Which of 11 crystals of the WC type has a volume per atom of 21.02 Å³, within 0.50 Å³? The volume per atom is calculated with WC in Quantum ESPRESSO, one candidate at a time. The table lists the mean atomic mass of each candidate, which is already known:

```
candidate  mean atomic mass (u)
ZrHf                        135
WN                           99
MoSb                        109
HfV                         115
WP                          107
NbN                          53
PtMo                        146
MoC                          54
MoP                          63
MoN                          55
LuHf                        177
```

The choice is guided by earlier results. For crystals of the WC type, a higher mean atomic mass mostly means a larger volume per atom.

The search begins with MoN. The result is 9.96 Å³. Since the result is too low, the next choice is PtMo, with a higher mean atomic mass of 146 u. The calculation gives 15.06 Å³. The value falls short. A higher mean atomic mass should help, so LuHf (177 u) is next. It gives 24.01 Å³. The range from 146 u to 177 u is where the wanted mean atomic mass should lie. That range follows from the results so far and the rule that guided the search. It contains no untried candidate. The closest result was 24.01 Å³, for LuHf. The search ends here without a match.